Here we search for one setting. What biaxial strain in the (111) plane brings the strain normal to the plane of RuO4 (P-43n) to 0.6 %? We accept any result within 0.1 %. The runs use VASP with r2SCAN+D3(BJ). Keep in mind that we cannot pick any setting we like. Runs exist for -2.4, -1.2, +1.2 and +2.4 % and nothing else.

First try: +1.2 %. This gives -0.7 %. We are too low at the moment. Recall that a crystal that is stretched in a plane usually gets thinner across it. This points us to -2.4 %, which gives 1.5 %. A linear estimate gives about -0.9 %. We pick -1.2 %, the closest available setting. The run gives 0.7 %. The result lies within the tolerance. The search is over after three runs.